Out of 13 crystals of three elements, we look for one with a band gap of 7.090 eV, within 0.300 eV, and compute the band gap one candidate at a time with HSEsol in VASP 6.6.1. The structures we start from come out of an earlier relaxation with PBE, not with the method used here.

The mean atomic mass is known for each crystal, and we list it below:

| candidate | mean atomic mass (u) |
|---|---|
| HgIr3N (Pm-3m) | 158 |
| AlPO4 (C222_1) | 20 |
| Ga4SbAs3 (P-43m) | 78 |
| In2Si2O7 (C2/m) | 36 |
| TiSiC2 (P3m1) | 25 |
| ZrTiS4 (P2_12_12) | 45 |
| Ca3CO (Pm-3m) | 30 |
| AlGa2Sb3 (Imm2) | 89 |
| Hf2N2O (Cc) | 80 |
| CsNaF2 (R-3m) | 48 |
| GaInN2 (R3m) | 53 |
| Fe3RhN (Pm-3m) | 57 |
| Ti2N2O (Cmc2_1) | 28 |

We lean on a trend from earlier results. In crystals of three elements, the ones with a higher mean atomic mass mostly show a smaller band gap, and that tells us where to look. The first candidate is Ti2N2O, which gives 3.125 eV. That is too low, so we pick a crystal with a lower mean atomic mass: AlPO4, at 20 u, which gives 7.255 eV. This crystal meets 7.090 eV, and we need to look no further.